Calculations with r2SCAN in GPAW 26.7.0 are used to identify which of 10 films that contain chlorine has an electron affinity of 4.143 eV, to within 0.100 eV. They are done one candidate at a time. All structures were first relaxed with PBE, and the calculations were then performed on them. For each candidate, the band gap has already been calculated. These values are collected in the following table.

```
candidate       crystal structure                               film  band gap (eV)
Cd2AsCl(11-20)               P3m1                              4.5 Å            2.1
NaCl(110)               rock salt                             10.0 Å            5.0
Ge4Cl(0001)                     –  13 Å, H-capped, Cl at the surface            0.3
GaCuPCl(11-20)                R3m                              7.7 Å            2.1
Li2ICl(11-20)                R-3m                             10.0 Å            4.2
CuAgCl2(11-20)               P3m1                              7.9 Å            1.6
CuCl(10-10)              wurtzite                             16.6 Å            1.2
ScH2Cl(11-20)              P6/mmm                              7.1 Å            1.5
LiCuCl2(11-20)               P3m1                              7.8 Å            2.8
Rb5H4Cl(001)               I4/mmm                              9.3 Å            3.1
```

Earlier results for films that contain chlorine show that those with a larger band gap mostly have a smaller electron affinity. This guides the choice of the next candidate.

1. We begin with GaCuPCl(11-20), which gives 3.563 eV.
2. This is too low, so a crystal with a smaller band gap is chosen next: CuAgCl2(11-20), with a band gap of 1.6 eV. It gives 3.940 eV.
3. A linear estimate from the last two results suggests a band gap of about 1.3 eV. The closest remaining candidate is CuCl(10-10), at 1.2 eV, which yields 4.118 eV.

With this value the target of 4.143 eV is met within the tolerance, and this crystal is taken as the one sought.